**Finding a crystal of the required formation energy among crystals that contain titanium**

We are looking for a crystal with a formation energy of -0.556 eV/atom, give or take 0.090 eV/atom, among 12 crystals that contain titanium. Each candidate is calculated in turn with PBEsol, using VASP.

Values of volume per atom already calculated for the candidates:

| candidate | structure | volume per atom (Å³) |
|---|---|---|
| TiAl2Pt3 | P-3m1 | 14.818 |
| TiCo2 | P6_3/mmc | 11.728 |
| TiZnO3 | C2/m | 11.542 |
| TiO2 | fluorite | 9.116 |
| TiVRe | Imma | 15.070 |
| TiAl2 | fluorite | 19.359 |
| TiNbPb2O6 | I4mm | 12.630 |
| TiIr3 | I4/mmm | 14.165 |
| ZrHf2TiS8 | I-42m | 19.631 |
| Ti3O | P312 | 13.211 |
| Ti2SiGe3 | C222_1 | 15.067 |
| PbTiO3 | P4mm | 12.582 |

As a guide: in earlier results for crystals that contain titanium, a larger volume per atom usually came with a higher formation energy.

The first candidate is TiO2, and its formation energy comes out as -2.914 eV/atom.

As the result is below the target, the next candidate should have a larger volume per atom. TiVRe, at 15.070 Å³, comes out at -0.292 eV/atom.

A straight line through the last two results puts the target at a volume per atom of about 14.471 Å³. Of those left, TiIr3 (14.165 Å³) is nearest, and it gives -0.606 eV/atom.

That is the one. Three runs in all.